# Screening crystals of three elements for a prescribed formation energy

We search 12 crystals of three elements for a formation energy of -0.8293 eV/atom, allowing a tolerance of 0.1000 eV/atom. Each candidate is treated individually with SIESTA 5.4.2 at the vdW-DF-C09 level.

The candidates and their known mean atomic mass are listed as follows.

```
candidate  structure  mean atomic mass (u)
Bi4Se5S           Pm                126.28
NaGaO2          R-3m                 31.18
MnAlCu2      Heusler                 52.25
MgCd2Cl6       P-31m                 51.31
BaPd2As2      P4/mmm                100.00
Bi4SeS5           Pm                107.52
YIO           P4/nmm                 77.27
Li2SnTe3        Imm2                 85.90
ZrHf2S6         C2/m                 71.17
Hf2GeO6         C222                 58.40
In2MoO6        P-31m                 46.84
Cu3Au3Sn2       Pmm2                127.37
```

Among crystals of three elements, previous calculations indicate that a higher mean atomic mass generally accompanies a higher formation energy, and the selection is made accordingly.

We begin with In2MoO6, for which the formation energy comes out as -1.7938 eV/atom.

The value lies below the target. The next candidate, YIO, has a higher mean atomic mass of 77.27 u and gives -3.1673 eV/atom.

Contrary to the rule of thumb, YIO moved the result away from the target. Evidently the mean atomic mass does not account for everything, and the search goes on. With the result too low, Cu3Au3Sn2 is selected for its higher mean atomic mass (127.37 u). Its calculated value is 0.0019 eV/atom.

A straight line through the last two results places the target at a mean atomic mass of about 114.23 u. Among the remaining candidates, Bi4SeS5 (107.52 u) comes closest and gives -0.5207 eV/atom.

A linear estimate from the two most recent results suggests a mean atomic mass of approximately 95.80 u. The nearest remaining candidate is BaPd2As2, with 100.00 u, which yields -0.7839 eV/atom.

This crystal is therefore the one sought, and the search ends after five runs.